## Target lattice parameter c of Ru2SnPbO6 (P4/mmm) and the corresponding pressure

At what pressure does Ru2SnPbO6 (P4/mmm) have a lattice parameter c of 7.8825 Å, within 0.0070 Å? This is determined by calculation, using MACE-MPA-0 in MACE. Runs are limited to 0, 2.5, 5, 7.5 and 10 GPa, and no intermediate settings are available.

The first run, at 0 GPa, gives 7.9875 Å. Because pressure usually shortens the lattice parameters, a value that is too high points towards 5 GPa. That setting is run next and yields 7.9178 Å. A straight line through the last two runs reaches the target at about 7.5 GPa. The nearest available setting is 7.5 GPa, which gives 7.8861 Å. The value falls within tolerance, which concludes the search after three runs.